Selection of a crystal from crystals that contain sulfur for a set minimum direct gap

To identify which of 15 crystals that contain sulfur had a minimum direct gap of 2.53 eV within 0.10 eV, the candidates were calculated individually with GLLB-SC in GPAW 26.7.0. The crystal structures had been relaxed beforehand with PBE.

The candidates are listed below together with their mean atomic mass, which was known in advance.

\begin{tabular}{lrr}
\hline
candidate & structure & mean atomic mass (u) \\
\hline
Zn3Pb3TeSe3S2 & P31m & 103.86 \\
Zn2SeS & Cm & 60.45 \\
ZnCd2Te2S & Cm & 96.24 \\
Ba2S3 & I4\_1md & 74.17 \\
Na2ZnS2 & P2\_1/c & 35.10 \\
Na2Bi2SO3 & Imm2 & 68.00 \\
KBiS2 & R-3m & 78.05 \\
HfPbSO2 & P4/mmm & 89.95 \\
CdSO4 & Pmn2\_1 & 34.74 \\
CaCdHg6S8 & P-42m & 100.78 \\
AlGaAu2S4 & I-4 & 77.36 \\
ZnCdHg2S4 & Cm & 88.40 \\
Mg2Zn3Hg3S8 & P3m1 & 68.94 \\
Zn2SeS & R3m & 60.45 \\
Zn7HgS8 & P3m1 & 57.17 \\
\hline
\end{tabular}

Among crystals that contain sulfur, a higher mean atomic mass had been found mostly to go with a smaller minimum direct gap in earlier results. The search made use of this trend.

AlGaAu2S4 was calculated first, and its minimum direct gap was found to be 1.16 eV. The value lay below the target, so the search moved to a lower mean atomic mass. For Zn7HgS8, with 57.17 u, the calculation gave 2.78 eV. Being too high, the result led to the choice of Zn2SeS (R3m), a crystal with a higher mean atomic mass of 60.45 u, which yielded 2.46 eV. The value agreed with the target of 2.53 eV, so this crystal was taken as the one sought.